Among 9 crystals of three elements, is there one whose effective electron mass comes to 0.85 mₑ, within 0.02 mₑ? The effective electron mass of each candidate is worked out in turn, using r2SCAN+rVV10+SOC in the unnamed code.

The table that follows sets out the minimum direct gap for each candidate, taken from earlier calculations.

```
candidate  structure  minimum direct gap (eV)
ScInS2      P6_3/mmc                     1.56
LaIn2N3        P-3m1                     1.35
RbAsF6           R-3                     6.70
PbSb2O6        P-31m                     2.82
CaSiF6         Fm-3m                     8.20
AlGa2N3         Imm2                     2.96
CsAsF6           R-3                     6.86
ZnSnSe2        P-6m2                     0.66
TlAsF6           R-3                     5.23
```

The choice is guided by what earlier results show for crystals of three elements: those with a larger minimum direct gap mostly also have a larger effective electron mass.

Beginning with PbSb2O6, we obtain an effective electron mass of 0.41 mₑ.

The result falls short, pointing to a crystal with a larger minimum direct gap. We take CsAsF6, at 6.86 eV, and obtain 0.85 mₑ.

This is the crystal being sought, so the search ends here.